**Finding the strain along [1-100] under uniaxial stress at which MgSiO3 (R3c) reaches a set mean nearest-neighbour distance**

Target for MgSiO3 (R3c): a mean nearest-neighbour distance of 1.8050 Å, within 0.0007 Å. I vary the strain along [1-100] under uniaxial stress and calculate each setting with PBE+D3(BJ) in CP2K 2026.2. My calculations are restricted to -2.4, -1.6, -0.8 and 0 %, so the answer has to come from those runs.

First run at 0 %: 1.8184 Å. The value so far is too high. Since stretching a crystal usually moves its atoms apart, I moved to −0.8 %, which gives 1.8140 Å. Drawing a straight line through the last two results, I expect the target near −2.44 %. I run the closest setting, −2.4 %, and get 1.8053 Å. That is within the tolerance, so I stop here after three runs.